### A worked search: matching a target band gap among crystals that contain magnesium

Our question: among 9 crystals that contain magnesium, which one has a band gap of 3.413 eV, to within 0.050 eV? Each candidate is calculated separately with r2SCAN in VASP.

From earlier calculations, we already know the mean nearest-neighbour distance of each candidate. They are listed here.

```
candidate	structure	mean nearest-neighbour distance (Å)
Mg6SiTe2C	Fm-3m	2.4545
MgTi	CsCl type	2.8972
Mg3Zn3In4N8	C2	2.0470
Mg3SeO2	P-3m1	2.2835
MgBeHg2Te4	P3m1	2.6868
Na2MgPb	P6_3/mmc	3.1309
MgScGaC2	P-4m2	2.2538
MgCdCu4	I-4m2	2.6015
MgGe2O5	P-1	1.8167
```

Earlier results tell us something helpful about crystals that contain magnesium: those with a larger mean nearest-neighbour distance mostly have a smaller band gap. We let this guide the search. The first candidate is Na2MgPb, and its band gap comes out as 0.000 eV. Since the value falls short, we look for a smaller mean nearest-neighbour distance. Mg3Zn3In4N8 has 2.0470 Å, and its result is 0.307 eV. We are below the target, so we go to MgGe2O5, whose mean nearest-neighbour distance of 1.8167 Å is smaller. This gives 3.396 eV. We are now close enough to the target of 3.413 eV, and this crystal is the one we wanted.